Calculations with AM05 in VASP 6.6.1 are used to find, among 10 crystals of space group P3m1, one whose minimum direct gap equals 0.585 eV within 0.100 eV. One candidate is calculated at a time. For reference, the mean nearest-neighbour distances of the candidates, taken from earlier calculations, are as follows.

| candidate | mean nearest-neighbour distance (Å) |
|---|---|
| Al2GaB3N6 | 1.6592 |
| Mg6TeSeS4 | 2.4881 |
| Ge3TeSeS | 2.6810 |
| AgSbSe2 | 2.5996 |
| CdPb2SeS2 | 2.8588 |
| In3AsP2 | 2.5636 |
| LuYO3 | 2.2233 |
| MgZn3O4 | 1.9767 |
| Si3Ge5 | 2.4156 |
| Al3AsP2 | 2.3843 |

Among crystals of space group P3m1, a larger mean nearest-neighbour distance has mostly gone with a smaller minimum direct gap in earlier results, and the search uses this as a guide.

The search starts with Ge3TeSeS, which gives 0.405 eV. Since the result is below target, AgSbSe2 is chosen for its smaller mean nearest-neighbour distance of 2.5996 Å. It gives 0.507 eV. With this result the target of 0.585 eV is met within the tolerance, and this crystal is therefore the answer.